# Pressure needed for a chosen density in BaMnSb2 (I4/mmm)

I want the pressure at which the density of BaMnSb2 (I4/mmm) reaches 6.659 g/cm³, within 0.030 g/cm³. I calculate it with PBEsol in Quantum ESPRESSO. I have no settings other than 0, 1, 2, 3 and 4 GPa to work with.

At 0 GPa the result is 6.271 g/cm³.

The value so far is too low. Since pressure raises the density, I moved to 1 GPa, which gave 6.411 g/cm³.

The last two points, joined by a straight line, put the target near 2.8 GPa. Closest available: 3 GPa. It gives 6.666 g/cm³.

This is close enough to 6.659 g/cm³. The search ends after three runs.